Using ABINIT 10.8.3 with PBEsol, I determine at which share of W replaced by Au the lattice parameter a of W (bcc) is 3.1533 Å, to within 0.0050 Å. The set of settings I can compute is fixed to 0, 25, 50, 75 and 100 %, and no other setting can be checked.

Run 1 is at 50 %. It gives 3.1980 Å. Too high so far. Since a single point does not tell me the direction, I run at 0 % as well and obtain 3.1566 Å. This is within the tolerance, so I stop here.